Calculations with PBEsol in VASP are used to find the share of O replaced by N at which the gap between filled and empty levels of TiGeO4 (Cmmm) equals 0.326 eV to within 0.040 eV. Runs can only be made at the following settings: 0, 6.25, 12.5 and 25 %.

The initial calculation is made at 12.5 % and returns 0.421 eV. This is too high, and the direction is not yet known. A second run at 6.25 % gives 0.801 eV. Wrong direction. Going back past the earlier setting to 25 % gives 0.312 eV. The search ends here, since the result is close enough to the target. Total: three runs.